**A screen of films that contain sodium for a chosen surface energy**

We have 13 films that contain sodium. We want one whose surface energy is 0.31 J/m², give or take 0.04 J/m². The surface energy comes from PBE calculations in VASP, one crystal after another. Each candidate's mean nearest-neighbour distance has been calculated before. The values are listed below.

```
candidate         crystal structure    film  mean nearest-neighbour distance (Å)
Na4ZrCO6(100)                    C2   4.7 Å                                 1.83
NaBr(001)                 rock salt   9.1 Å                                 2.98
NaTaO3(001)                    Pnma   8.3 Å                                 2.01
NaYZnN2(100)                   I4mm   5.3 Å                                 2.01
Na4SnS4(001)                P-42_1c   3.5 Å                                 2.59
Na3Ag2Cl5(11-20)               R-3m   4.0 Å                                 2.62
NaLuO2(001)                I4_1/amd   5.0 Å                                 2.19
NaYF4(11-20)                   R-3m   7.9 Å                                 2.21
NaCl(110)                 rock salt  10.0 Å                                 2.77
NaBiSe2(001)                  Fd-3m  12.1 Å                                 2.87
K4NaCl5(11-20)                 R-3m   8.8 Å                                 2.98
Na2PtO2(010)                   Immm   4.6 Å                                 2.14
NaLaTi2O6(100)                I-42m   5.5 Å                                 1.96
```

Earlier results for films that contain sodium show that a larger mean nearest-neighbour distance mostly goes with a lower surface energy. This guides the choice.

1. We start with NaTaO3(001). The result is 1.10 J/m².
2. The result is above the target. Next: a crystal with a larger mean nearest-neighbour distance, namely NaBiSe2(001) (2.87 Å). Result: 0.21 J/m².
3. From a straight line through the two most recent points, a mean nearest-neighbour distance of about 2.77 Å is expected to meet the target. Among those left, NaCl(110) (2.77 Å) is nearest, and its result is 0.32 J/m².

This crystal meets the target of 0.31 J/m². The search ends after three runs.